To find a crystal with a maximum zone-centre phonon frequency without LO shift of 573.6 cm⁻¹, within 20.0 cm⁻¹, candidates from a set of 10 crystals that contain tantalum are calculated one by one. The calculations use PBEsol in VASP 6.6.1. Earlier calculations give the mean nearest-neighbour distance for every candidate, as shown in the following table.

| candidate | mean nearest-neighbour distance (Å) |
|---|---|
| TaN (rock salt) | 2.19 |
| TaAl5CuW (P4/mmm) | 2.66 |
| TaRuN (P4/nmm) | 2.12 |
| TaRh3 (Cu3Au type) | 2.72 |
| TaAl3Ni2 (P4/mmm) | 2.53 |
| YTaO4 (P2/c) | 1.98 |
| TaNbC2 (Imm2) | 2.26 |
| K2TaPO6 (Fm-3m) | 1.95 |
| TaNbN2 (Pmm2) | 2.21 |
| K2SrTa2O7 (I4/mmm) | 2.14 |

Within crystals that contain tantalum, previous results show an opposite trend between the two properties: as the mean nearest-neighbour distance increases, the maximum zone-centre phonon frequency without LO shift mostly decreases. The next candidate is chosen with this in mind.

The search starts with YTaO4, whose maximum zone-centre phonon frequency without LO shift turns out to be 802.7 cm⁻¹. Too high, so the next choice is TaNbC2, whose mean nearest-neighbour distance is larger (2.26 Å). The result is 552.7 cm⁻¹. A linear estimate from the last two results places the target near a mean nearest-neighbour distance of 2.24 Å. The closest remaining candidate is TaNbN2, at 2.21 Å. It gives 588.1 cm⁻¹. This crystal meets the target of 573.6 cm⁻¹, which ends the search.